The question is at which biaxial strain in the (0001) plane the density of Si5Ge3Sn2 (R3m) reaches 4.03 g/cm³, within 0.01 g/cm³. I answer it with PBE calculations in VASP. The set of settings I can compute is fixed to -1.5, -0.75, 0, +0.75 and +1.5 %, and no other setting can be checked.

The first run, at 0 %, gives 4.08 g/cm³. So far the value is too high. It is known that stretching a crystal usually lowers its density. I therefore choose +0.75 % as the next setting and obtain 4.03 g/cm³. With 4.03 g/cm³ at +0.75 %, the target of 4.03 g/cm³ is met. I needed two runs.